To find the strain along [100] under uniaxial stress at which the density of Ba3SrSn4O12 (Pmm2) comes to 6.85 g/cm³, give or take 0.01 g/cm³, I did a series of PBEsol runs in VASP. I have -2.4, -1.2, 0, +1.2 and +2.4 % to choose from when setting up runs, and nothing in between.

The first run, at 0 %, gives 6.94 g/cm³. The result so far is too high. Since stretching a crystal usually lowers its density, I moved to +1.2 %, which gives 6.89 g/cm³.

Drawing a straight line through the last two results puts the target near +2.2 %. So next is +2.4 %, giving 6.85 g/cm³. The target of 6.85 g/cm³ is met within the tolerance, and the search stops.